The goal is a volume per atom of 11.925 Å³ for Sc2GaIn2N5 (R3m), within 0.020 Å³. We vary the biaxial strain in the (0001) plane and calculate with MACE-MPA-0 in MACE. Calculations are available only at -1, -0.5, 0, +0.5 and +1 %.

At 0 %, the result is 11.757 Å³. The current result is too low. It is known that stretching a crystal usually gives it more volume. The search therefore moves to +1 %, which gives 11.934 Å³. The tolerance is met, and the search ends here.